Finding the share of In replaced by Al that gives In4BP5 (Cm) a chosen lattice parameter a

We want the share of In replaced by Al at which In4BP5 (Cm) has a lattice parameter a of 12.4302 Å, within 0.0400 Å. To find it, runs are made with vdW-DF-C09 in SIESTA 5.4.2. Only the settings 0, 25, 50, 75 and 100 % are available for calculation.

We begin at 75 %, which gives 12.6667 Å. This is above the target. With only one result, the direction is not yet known, so a second run at 100 % is needed. It yields 12.4498 Å. The value lies inside the tolerance, so the search finishes with two runs.